Which of 13 crystals that contain selenium has a minimum direct gap of 0.756 eV, within 0.050 eV? I calculate the minimum direct gap with PBEsol in GPAW, one candidate at a time.

For every candidate, the mean atomic mass is known in advance and given below.

```
candidate   structure  mean atomic mass (u)
CaZn2SeS2        P3m1                  52.3
Pb3TeSe2       P2_1/m                 151.2
Zn3SnSe2S2       Cmm2                  67.1
Cd2SeS          P-4m2                  84.0
PtSnSeS3         Ima2                  81.5
Zn2CdTeSe2       P3m1                  88.1
Al2CuAgSe4        I-4                  67.7
ZnPbSe2         P-4m2                 107.6
Zn4TeSe2S          Pm                  72.4
CdSnTeSe          R3m                 109.4
ScAgSeS            Cc                  66.0
MgGa2Se4        I-42m                  68.5
NaSbTeSe         P3m1                  87.8
```

The choice follows what earlier results show for crystals that contain selenium, namely that the minimum direct gap tends to fall as the mean atomic mass rises. The search begins with CaZn2SeS2. Its minimum direct gap is 1.589 eV. Above the target. A crystal with a higher mean atomic mass comes next, Zn2CdTeSe2 with 88.1 u, giving 0.527 eV. A linear estimate from the last two results gives a mean atomic mass of roughly 80.4 u. The closest remaining candidate is PtSnSeS3 (81.5 u), which yields 0.576 eV. Linear estimate from the last two runs: a mean atomic mass of about 57.3 u. Of those left, ScAgSeS (66.0 u) is nearest and gives 1.890 eV. That is too high, so I take a crystal with a higher mean atomic mass next: Zn4TeSe2S, whose mean atomic mass is 72.4 u. It gives 0.735 eV. The result lies within the tolerance, so this crystal is the one sought.